One candidate at a time, MACE-MPA-0 calculations in MACE 0.3.16 are used to find which of 13 crystals that contain iridium reaches a density of 6.790 g/cm³, to within 0.500 g/cm³.

The candidates are listed with their known mean atomic masses:

| candidate | structure | mean atomic mass (u) |
|---|---|---|
| IrBi2 | P2_1/c | 203.4 |
| Ir3RuSi8 | Cmmm | 75.2 |
| Al7Cu4Ir | Pmmm | 52.9 |
| CuIr2 | I4/mcm | 149.3 |
| Al4CuIr | I422 | 60.6 |
| PtIrW2 | Pmm2 | 188.7 |
| TiIrRu2O8 | P2/m | 47.5 |
| NiCuIr | P3m1 | 104.8 |
| Ti4Pd3Ir | P4/mmm | 87.9 |
| PdPtIr2Si2Ge2 | Pm | 110.9 |
| TaNbIr2 | P4/mmm | 164.6 |
| NiIr2Ru | P3m1 | 136.1 |
| NbIrGe | Pnma | 119.3 |

For crystals that contain iridium, a higher mean atomic mass has mostly been found together with a higher density in earlier results. The next candidate was selected on this basis.

1. The first candidate is PtIrW2. Its density comes out as 20.599 g/cm³.
2. The value exceeds the target. A lower mean atomic mass is chosen, that of TiIrRu2O8 (47.5 u), giving 7.192 g/cm³.

The crystal sought is therefore this one. No further candidates were examined.